Search among films with (11-20) faces for a target electron affinity

Which of 10 films with (11-20) faces reaches an electron affinity of 3.457 eV? A deviation of up to 0.090 eV is accepted. The candidates are calculated one after the other, using PW91 in Quantum ESPRESSO 7.5. Before these calculations, all structures were relaxed with PBEsol.

The band gap of each candidate is known from earlier calculations. The values are listed below.

\begin{tabular}{lrrr}
\hline
candidate & crystal structure & film & band gap (eV) \\
\hline
BeO(11-20) & wurtzite & 8.1 Å & 6.00 \\
Pb2SeS(11-20) & R-3m & 8.5 Å & 1.19 \\
LaAlO3(11-20) & R-3c & 10.7 Å & 3.83 \\
CaZn2SbAs(11-20) & P3m1 & 8.5 Å & 0.76 \\
MgZn2S3(11-20) & P3m1 & 7.7 Å & 2.74 \\
GaAlN2(11-20) & – & 8 Å, Al at the surface & 2.18 \\
Sc2Al3Ga5N10(11-20) & – & 8 Å, Sc at the surface & 2.10 \\
Y2Al3Ga5N10(11-20) & – & 8 Å, Y at the surface & 1.74 \\
InN(11-20) & wurtzite & 3.5 Å & 1.12 \\
BiP(11-20) & R3m & 10.2 Å & 0.28 \\
\hline
\end{tabular}

Guide for the search: earlier results for films with (11-20) faces. In these, the electron affinity is mostly smaller where the band gap is larger.

Run 1: BeO(11-20). Result: 1.414 eV.

Since the value is too low, GaAlN2(11-20) follows. Its band gap of 2.18 eV is smaller. The calculation gives 3.567 eV.

The value lies above the target. So the next candidate should have a larger band gap. MgZn2S3(11-20) is chosen, at 2.74 eV. Its result is 3.438 eV.

Its value meets the target of 3.457 eV within the tolerance. The search stops with this crystal.